A density of 10.47 g/cm³, to within 0.30 g/cm³, is sought among 13 crystals of space group Pmm2. One candidate at a time is calculated with MACE-MPA-0 in MACE. The candidates are listed below together with their known mean atomic mass.

\begin{tabular}{lr}
\hline
candidate & mean atomic mass (u) \\
\hline
Ba3SrSn4O12 & 58.32 \\
AlCuRu2 & 73.17 \\
MnFe2Co4Ni5 & 57.99 \\
Ba2LaCu2BiO7 & 66.28 \\
ZrHf2CrN4 & 69.53 \\
YGaIn2P4 & 64.02 \\
Ti2BrN & 47.41 \\
SiGe & 50.36 \\
ZrNb3O8 & 41.49 \\
ZnCdSnO3 & 57.42 \\
MgZnPI & 61.89 \\
Nb3Co3Ru5Mo & 88.07 \\
TiTaAl3Co6Ni & 60.17 \\
\hline
\end{tabular}

In earlier results for crystals of space group Pmm2, the mean atomic mass and the density mostly rise together: a higher mean atomic mass is accompanied by a higher density. The choice of candidates follows this trend.

The first candidate is YGaIn2P4, and its density comes out as 5.11 g/cm³. The value falls short of the target. Next, Nb3Co3Ru5Mo is chosen for its higher mean atomic mass (88.07 u), and 10.24 g/cm³ is obtained. This is the crystal that was sought, and the search ends after two runs.